This brief looks for the biaxial strain in its plane at which Sb2Te3 (single layer) has a film height of 7.57 Å, to within 0.03 Å. The calculations use MACE-MPA-0+D3(BJ) and are run with MACE. For reference, the available settings are -3, -1.5, 0, +1.5 and +3 %, and no others.

The search starts at +1.5 %, with a result of 7.19 Å. That lies too low. To see how the value responds, a second run follows at −1.5 %, giving 7.46 Å. From the last two runs, a linear estimate gives roughly −2.7 %. The next run is at −3 %, the nearest available setting, with a result of 7.58 Å. This falls within the tolerance, so the search is complete.